At which pressure does the density of BaO (NiAs type) reach 6.53 g/cm³, within 0.05 g/cm³? To answer this I ran calculations with HSE06 in VASP. Please keep in mind that the runs are restricted to 0, 4, 8, 12 and 16 GPa.

I began at 0 GPa, which gave 6.24 g/cm³.

It is known that pressure raises the density. As the value was too low, the next run used 4 GPa, and the result was 6.55 g/cm³.

As this is within the tolerance, no further runs were needed. The search took two runs in total.